This section looks for a crystal among 12 tin-doped crystals whose substitution energy is 1.032 eV, give or take 0.200 eV. Candidates are calculated one by one with PBEsol in Quantum ESPRESSO 7.5. For reference, the following table lists the change in volume per atom of each candidate, taken from earlier calculations.

| candidate | crystal structure | defect | change in volume (%) |
|---|---|---|---|
| MoN | P6_3/mmc | Sn-doped, cell of 32 atoms | 1.67 |
| ZnCdO2 | P3m1 | Sn-doped, cell of 32 atoms | -0.23 |
| Rh2As | antifluorite | Sn-doped, cell of 24 atoms | 2.18 |
| TiN | rock salt | Sn-doped, cell of 32 atoms | 2.39 |
| Zr2N | P4_2/mnm | Sn-doped, cell of 24 atoms | 0.62 |
| Al2GaP3 | C222 | Sn-doped, cell of 24 atoms | 1.89 |
| AlGeP | P3m1 | Sn-doped, cell of 24 atoms | 2.02 |
| AlGaIn2N4 | I-4 | Sn-doped, cell of 32 atoms | 0.76 |
| BiSb3 | R3m | Sn-doped, cell of 28 atoms | 0.00 |
| AlGa2InO6 | R3 | Sn-doped, cell of 40 atoms | 1.01 |
| Nb2InC | P6_3/mmc | Sn-doped, cell of 32 atoms | -0.12 |
| YScAl2N4 | P2/m | Sn-doped, cell of 32 atoms | 0.20 |

Earlier results for tin-doped crystals show that those with a larger change in volume per atom mostly have a higher substitution energy, which helps guide the choice here. Starting with Sn-doped AlGeP, the calculation gives 0.522 eV. With the result below the target, we try Sn-doped Rh2As, whose change in volume per atom of 2.18 % is larger. Its result is 1.076 eV. That makes it the crystal the search was after, and it ends after two runs.